At which strain along [11-20] under uniaxial stress the volume per atom of Ga4In2SbAs5 (P3m1) reaches 25.96 Å³, within 0.03 Å³, is determined below by a series of r2SCAN calculations in GPAW. The available runs are restricted to the settings -2, -1, 0, +1 and +2 %.

Starting at 0 %, the calculation returns 25.69 Å³. The last value was too low. Because stretching a crystal usually gives it more volume, the search continued at +1 %, where the value is 25.82 Å³. Drawing a straight line through the two most recent results gives about +2.1 % for the target. The run at +2 %, the nearest available setting, gives 25.95 Å³. The result agrees with the target of 25.96 Å³ within the tolerance, so no further run is needed.

All calculations are collected in the following table, in order of execution.

| strain (%) | volume per atom (Å³) |
|---|---|
| 0 | 25.69 |
| 1 | 25.82 |
| 2 | 25.95 |